# Which of the crystals of three elements has the wanted density

The target is a density of 4.62 g/cm³, within 0.08 g/cm³. The candidates are 12 crystals of three elements. They are calculated one after the other with PBE in VASP.

Each candidate's mean atomic mass is already available. The table shows it:

| candidate | structure | mean atomic mass (u) |
|---|---|---|
| GaTlSe2 | I4/mcm | 108.0 |
| Al3InSb4 | P-43m | 85.4 |
| Na2PdI6 | I4/mmm | 101.5 |
| Ga5Sb4P | R3m | 86.7 |
| Sc2GeTe4 | Cmme | 96.1 |
| In6AsN5 | Cm | 69.5 |
| LaHgTe2 | R-3m | 148.7 |
| Sr2BiH | P4/mmm | 96.3 |
| In5Sb3P2 | R3m | 100.1 |
| KInTe2 | I4/mcm | 102.3 |
| CrAl3O6 | R3 | 22.9 |
| Hf2GeO6 | C2 | 58.4 |

Earlier results for crystals of three elements show that a higher mean atomic mass mostly goes with a higher density. This guides the choice among these candidates. The first candidate is Na2PdI6. Its density comes out at 4.48 g/cm³. Below target. We move to a higher mean atomic mass and calculate GaTlSe2, at 108.0 u. This gives 6.50 g/cm³. The result is above the target, so we pick a crystal with a lower mean atomic mass. This is KInTe2, with 102.3 u. It yields 4.69 g/cm³. This is within the tolerance. The search is complete.